## Finding the strain along [0001] under uniaxial stress that gives TaNbCN (P3m1) a chosen density

Here the density of TaNbCN (P3m1) should come out at 11.48 g/cm³, within 0.02 g/cm³. The unknown is the strain along [0001] under uniaxial stress. We search for it with PBEsol runs in GPAW 26.7.0. Bear in mind that the runs are limited to -2.4, -1.2, 0, +1.2 and +2.4 %.

The first run is at 0 %. It gives 11.39 g/cm³.
The result so far is too low. Physics gives a guide here: stretching a crystal usually lowers its density. Following it, we choose −1.2 % and obtain 11.48 g/cm³.
Done. At −1.2 % we get 11.48 g/cm³, which meets the target of 11.48 g/cm³.